In this example, the question is at which share of Sn replaced by Ge the density of MgZnSn2O6 (R3) reaches 5.386 g/cm³, within 0.030 g/cm³. To answer it, we run calculations with MACE-MPA-0 in MACE 0.3.16. Keep in mind that runs can only be done at the following settings: 0, 25, 50, 75 and 100 %.

The first calculation, at 50 %, gives 5.707 g/cm³.

This value is above the target, and one point alone does not show the direction to move. A second run at 0 % gives 5.957 g/cm³.

Wrong direction this time, so we go to the other side, to 75 %. The result is 5.541 g/cm³.

Since the last step helped but did not go far enough, we continue to 100 %, which yields 5.383 g/cm³.

Since this lies within the tolerance, no further runs are needed.

An interpolation between the runs suggests that exactly 5.386 g/cm³ lies at about 99.5 %.